The aim is to find the thickness of a film with (100) faces at which AlGaO3 (C2/m) has an electron affinity of 3.864 eV, to within 0.010 eV. Calculations use HSE06@PBE in GPAW. Relaxation of the structures was done earlier with PBE, not with the method used here. Runs are possible only at 5.2, 10.4, 15.7 and 20.9 Å.

We start at 10.4 Å. The result is 3.986 eV.

The value is too high, and the direction is not yet known. A run at 20.9 Å gives 3.861 eV. This lies within the tolerance. The search stops here, after two runs.